**Which of the crystals of space group R-3m that contain sulfur has the wanted density?**

Here the question is which of 9 crystals of space group R-3m that contain sulfur has a density of 3.0 g/cm³, within 0.1 g/cm³. To answer it, I calculate the density with r2SCAN+D3(BJ) in VASP 6.6.1, one crystal at a time.

The following list shows the mean atomic mass of all candidates, which is available before the search begins.

\begin{tabular}{lr}
\hline
candidate & mean atomic mass (u) \\
\hline
PdPt3S8 & 79.0 \\
TaSeS & 97.3 \\
As4S3 & 56.6 \\
TiS2 & 37.3 \\
P2Te2S & 69.8 \\
Sb2S3 & 67.9 \\
HfS2 & 80.9 \\
SnS2 & 60.9 \\
ZrS2 & 51.8 \\
\hline
\end{tabular}

Within crystals of space group R-3m that contain sulfur, the earlier data show that a higher mean atomic mass usually means a higher density. This guides which crystal I look at next.

The first candidate is As4S3. Its density comes out as 4.4 g/cm³. Too high, so the next candidate should have a lower mean atomic mass. I pick TiS2, with 37.3 u, which gives 3.0 g/cm³. This is the crystal I was looking for, so the search ends here.